The task is to find the biaxial strain in the (001) plane at which RuSi (CsCl type) has a mean nearest-neighbour distance of 2.570 Å, within 0.002 Å, using PET-OMat-S calculations in UPET. Not every setting is open to calculation. Runs can be carried out at -1, 0, +1 and +2 % only.

At 0 %, the starting point, the result is 2.543 Å. It is well established that stretching a crystal usually moves its atoms apart. Given that the current value is too low, +1 % is the natural next choice, and it yields 2.555 Å.

A linear estimate puts the target at about +2.2 %. With +2 % as the closest available setting, the calculation returns 2.569 Å. Close enough: the search is complete.